Here we search among 9 crystals that contain silicon for a crystal with a maximum zone-centre phonon frequency without LO shift of 462.85 cm⁻¹, give or take 20.00 cm⁻¹. Each candidate is calculated separately with vdW-DF3-opt2 in Quantum ESPRESSO 7.5. The table below lists the mean nearest-neighbour distance of all candidates, taken from calculations done earlier.

| candidate | structure | mean nearest-neighbour distance (Å) |
|---|---|---|
| SiPb2O4 | I4/mmm | 2.04 |
| Sr2SiO4 | I4/mmm | 2.03 |
| SiS2 | CdI2 type | 2.32 |
| Cd2SiO4 | I4/mmm | 1.93 |
| SiO2 | CdI2 type | 1.80 |
| PdPtSi | half-Heusler | 2.47 |
| PtIrSi | half-Heusler | 2.45 |
| Si5Sn | I-4m2 | 2.42 |
| SiSe2 | CdI2 type | 2.48 |

Earlier work on crystals that contain silicon shows a trend that helps here, since a larger mean nearest-neighbour distance tends to come with a lower maximum zone-centre phonon frequency without LO shift. Following this trend, we can pick the next candidate more sensibly.

To get started, we calculate SiPb2O4 and obtain 634.78 cm⁻¹.

Since the result is too high, the next candidate should have a larger mean nearest-neighbour distance. SiS2, at 2.32 Å, gives 559.50 cm⁻¹.

To bring the value down toward the target, we pick a crystal with a larger mean nearest-neighbour distance, namely PdPtSi with 2.47 Å. It yields 319.92 cm⁻¹.

Estimate by straight line: mean nearest-neighbour distance ≈ 2.38 Å. Next Si5Sn (2.42 Å): 470.82 cm⁻¹.

So this is the crystal we were looking for, with a result close enough to 462.85 cm⁻¹. The search took four runs.